For Ti4AlRu5 (P4/mmm), find the share of Ti replaced by Hf that gives a lattice parameter a of 3.0664 Å, within 0.0020 Å. Method PET-MAD-S 1.6, program UPET. Settings other than 0, 5, 12.5 and 25 % cannot be run.

The first setting, 5 %, gives 3.0729 Å. The value is above target. One run does not show which way to go, so 12.5 % is tried next, giving 3.0835 Å. A straight line through the last two results points to about 0.4 %. 0 % is the nearest setting and gives 3.0654 Å. The target of 3.0664 Å is met within tolerance, so the search stops here.